Which of the crystals of two elements has the Debye temperature I was after

Here the goal is a Debye temperature of 181.5 K, to within 20.0 K, among 12 crystals of two elements. I did the calculations one by one with PET-OMat-S in UPET 0.3.1. The mean atomic mass is already known for every candidate, as listed below.

```
candidate         mean atomic mass (u)
IrBi3 (Im-3)                    204.79
MoP (WC type)                    63.46
Fe3Co5 (Pmm2)                    57.78
MnAl2 (P4/mmm)                   36.30
TiCo (CsCl type)                 53.40
TaAl3 (I4/mmm)                   65.47
SnC (P6_3mc)                     65.36
SiGe (wurtzite)                  50.36
Nb3W (P2/m)                     115.64
Mn3Pd (P-6m2)                    67.81
Co3Re (Imm2)                     90.75
CoCu2 (C2/m)                     62.01
```

For crystals of two elements, earlier results show that those with a higher mean atomic mass mostly have a lower Debye temperature, so I used that to guide the choice. First I calculated Mn3Pd and got 412.8 K. With the value too high, the next candidate is Nb3W, with a higher mean atomic mass (115.64 u). It yields 193.5 K. So this is the crystal I was looking for.